### Screening crystals of space group P-6m2 for a target density

To find a crystal among 11 crystals of space group P-6m2 with a density of 9.306 g/cm³, within 0.300 g/cm³, the candidates were calculated one by one with SevenNet-0, using SevenNet. The following table lists the known mean atomic mass of each candidate.

\begin{tabular}{lr}
\hline
candidate & mean atomic mass (u) \\
\hline
Mg5ZnO6 & 23.6 \\
Mg5HgO6 & 34.8 \\
HfGeO4 & 52.5 \\
W4MoN5 & 90.1 \\
Gd2GaAu2Sb & 150.0 \\
Zr4AlGeC2 & 61.1 \\
Mg7Zn & 29.4 \\
Co2CuAg & 72.3 \\
Mg5CdO6 & 27.5 \\
GaCo4Bi & 85.7 \\
Na6BiAs & 52.7 \\
\hline
\end{tabular}

Previous results for crystals of space group P-6m2 indicated that the mean atomic mass and the density mostly rose together, with a higher mean atomic mass usually meaning a higher density. This informed the selection.

First, Zr4AlGeC2 was calculated, with a result of 5.875 g/cm³.

As the result lay below the target, W4MoN5 was taken next for its higher mean atomic mass of 90.1 u, and it gave 14.399 g/cm³.

The last two results, joined by a straight line, pointed to a mean atomic mass of about 72.8 u. The nearest remaining candidate, Co2CuAg with 72.3 u, gave 9.109 g/cm³.

With this result the crystal being looked for had been found, after three runs.